# A screen of crystals that contain boron for a chosen bulk modulus

Which of 9 crystals that contain boron has a bulk modulus of 49.0 GPa, within 7.0 GPa? The bulk modulus is calculated for one candidate at a time with PET-OMat-S in UPET. Values of the volume per atom are already available for all candidates from earlier calculations and are summarized in the following table.

| candidate | structure | volume per atom (Å³) |
|---|---|---|
| Ti4BS2N | P-3m1 | 12.7 |
| BaGa2B2 | I4/mmm | 17.6 |
| Pt5B4 | P6_3/mmc | 11.8 |
| InBPN | P3m1 | 14.1 |
| Ga6BSb4As3 | R3m | 25.6 |
| InBAsP | R3m | 19.9 |
| CoNi2PtB4 | Pm | 8.7 |
| Ca2LiMg2B3N6 | Fmmm | 11.5 |
| AlInB2N4 | Pm | 10.5 |

Among crystals that contain boron, a larger volume per atom has mostly gone together with a lower bulk modulus in earlier results, and the choice of candidates is guided by this. A first calculation for Ti4BS2N yields 162.0 GPa. Because this is too high, the search moves to InBAsP, a crystal with a larger volume per atom of 19.9 Å³. Its result is 73.2 GPa. The value exceeds the target, so we turn to a larger volume per atom and calculate Ga6BSb4As3 (25.6 Å³), which yields 53.5 GPa. This value agrees with the target of 49.0 GPa within the tolerance, so this crystal is the one looked for.